## Picking one of the films with (110) faces by its maximum atomic spin moment

The goal is to find which of 14 films with (110) faces has a maximum atomic spin moment of 0.74 μB, within 0.10 μB. The maximum atomic spin moment is calculated with PBE in SIESTA 5.4.2, one candidate at a time. The atomic positions and cells were relaxed with PBEsol beforehand.

The table below lists the density of states near the Fermi level of each candidate. These values come from earlier calculations.

```
candidate      crystal structure                    film  DOS within 0.2 eV of the Fermi level (states/eV per atom)
ZnFeNi2(110)                Pmmm                   8.1 Å                                                      0.698
Fe3Ni2(110)                 C2/m                  11.2 Å                                                      0.919
Co3IrRu(110)                I4mm                   7.4 Å                                                      1.396
AlFe2Co(110)              P4/mmm                   3.8 Å                                                      0.841
Mn2ZnNi(110)              P4/mmm                   6.1 Å                                                      0.537
Co2NiPd(110)                Pmmm                   4.2 Å                                                      1.214
Mn2AuIr(110)              P4/mmm                   5.9 Å                                                      0.938
CoNiPdPt(110)               P4mm                   5.6 Å                                                      1.467
FeCo2Pt(110)                Pmmm                   8.4 Å                                                      0.949
NiPd(110)                      –  8 Å, Ni at the surface                                                      1.637
CoNiCu(110)                 I4mm                   8.7 Å                                                      0.977
Ni3Pd(110)                     –  8 Å, Pd at the surface                                                      1.701
FeCo(110)              CsCl type                   6.0 Å                                                      0.763
Mn2ZnAl(110)              P4/mmm                   3.8 Å                                                      0.965
```

Earlier results for films with (110) faces show a trend. Those with a higher density of states near the Fermi level mostly have a smaller maximum atomic spin moment. We use this to guide the choice.

The first candidate is CoNiPdPt(110). Its maximum atomic spin moment comes out as 2.11 μB. This is too high. The next choice is Ni3Pd(110), which has a higher density of states near the Fermi level of 1.701 states/eV per atom. Its result is 0.76 μB. The target of 0.74 μB is met within the tolerance. The search over crystals took two runs.